Calculations with LDA in ABINIT 10.8.3 are used to find the pressure at which SrO (rock salt) has a mean nearest-neighbour distance of 2.5063 Å, to within 0.0040 Å. At settings other than 0, 3, 6 and 12 GPa, no runs could be done.

At 0 GPa, the first calculation gives 2.5305 Å.

Up to this point the value was too high. It is known that pressure usually brings the atoms closer together, so the search moved to 3 GPa and obtained 2.5080 Å.

This meets the target within the tolerance, which ended the search.